### Searching crystals with the half-Heusler structure for a target electronic permittivity

Among 11 crystals with the half-Heusler structure, we look for one with an electronic permittivity of 7.066 ± 0.500. Candidates are calculated one by one with PBEsol in VASP. Earlier calculations give the minimum direct gap of each candidate:

```
candidate  minimum direct gap (eV)
NaSrSb                        1.66
LiMgP                         2.43
HfPdSi                        1.44
ZrPtSi                        1.87
TiNF                          2.27
ZrCoSb                        1.76
TiCoP                         2.22
NbFeAs                        1.32
TiRhAs                        1.78
ZrCoBi                        1.73
CaHF                          4.94
```

In earlier results on crystals with the half-Heusler structure, the electronic permittivity was mostly lower for those with a larger minimum direct gap. This trend guides the choice.

We begin with TiCoP. Its electronic permittivity comes out as 18.113.

The last result is above the target, so CaHF follows, whose minimum direct gap of 4.94 eV is larger. It yields 2.931.

Since the value falls short of the target, we pick LiMgP, with a smaller minimum direct gap of 2.43 eV. Its result is 7.017.

With this result, the crystal fits the target of 7.066, and no further candidates are needed. The search took three runs.